**Finding the biaxial strain in the (111) plane that gives Li2InNi (F-43m) a chosen density**

Our target is a density of 5.46 g/cm³ for Li2InNi (F-43m), with a tolerance of 0.02 g/cm³. The setting we vary is the biaxial strain in the (111) plane, and each run uses LDA in SIESTA. The workflow can run calculations only at -2.4, -1.2, 0, +1.2 and +2.4 %.

The first run, at 0 %, gives 5.66 g/cm³. The next run uses +2.4 %. It was chosen because the value so far is too high and because stretching a crystal usually lowers its density. The result is 5.46 g/cm³. This meets the target: at +2.4 % the value is 5.46 g/cm³. The search took two runs.